The question was at which share of Y replaced by Lu the mean nearest-neighbour distance of YPtSb (half-Heusler) reached 2.7772 Å, within 0.0020 Å. We answered it with LDA calculations in GPAW. The answer had to come from runs at 0, 25, 50, 75 and 100 %. Those were the only settings allowed.

At 25 %, the first run gave 2.7835 Å. This was too high. With one run only, the direction was unknown. A run at 50 % gave 2.7784 Å. The target was 2.7772 Å, and this result fell within the tolerance. The search ended.